# Tuning of the volume per atom of Ta3VSe10 (Amm2) by pressure

At which pressure does the volume per atom of Ta3VSe10 (Amm2) come to 31.52 Å³, within 0.07 Å³? This is answered by r2SCAN calculations carried out in VASP 6.6.1. Only 0, 0.5, 1 and 1.5 GPa are supported as settings for new runs.

The first run, at 0 GPa, gives 32.07 Å³. It is known that pressure lowers the volume per atom. With the current value too high, 1 GPa was therefore chosen next, and 31.08 Å³ was obtained.

A linear estimate from the last two runs puts the target near 0.56 GPa. At 0.5 GPa, the closest setting available, 31.56 Å³ is obtained. With this, 31.52 Å³ is matched within the tolerance after three runs, and the search is closed.